Looking for the biaxial strain in the (0001) plane that gives AlBN2 (R3m) the wanted in-plane stress

At which biaxial strain in the (0001) plane does the in-plane stress of AlBN2 (R3m) come to 11.23 GPa, give or take 1.00 GPa? We answer this with PBEsol runs in VASP 6.6.1. The available settings are limited to -2, -1, +1 and +2 %, and the answer must be sought among these.

Starting point -1 %, result -6.02 GPa. +2 % is the next setting to try, since the current value is too low and more stretching needs more tensile stress. It comes out at 10.64 GPa. Close enough to 11.23 GPa, so we're done.